For Ga3InP4 (R3m), the strain normal to the plane depends on the biaxial strain in the (0001) plane. This search finds the biaxial strain in the (0001) plane that gives a strain normal to the plane of -0.68 %, within 0.10 %. The calculations are done with PBEsol in Quantum ESPRESSO 7.5. Calculations are restricted to the settings -3, -1.5, +1.5 and +3 %.

The starting setting is -3 %. The calculated value there is 1.58 %.
The value so far is too high. Since a crystal that is stretched in a plane usually gets thinner across it, the next setting is taken from the side this points to. That setting is -1.5 %. It gives 0.78 %.
Fitting a straight line to the last two runs gives an estimate of +1.2 %. The run is made at +1.5 %, the nearest available setting. The result is -0.70 %.
This meets the tolerance. The workflow ends the search.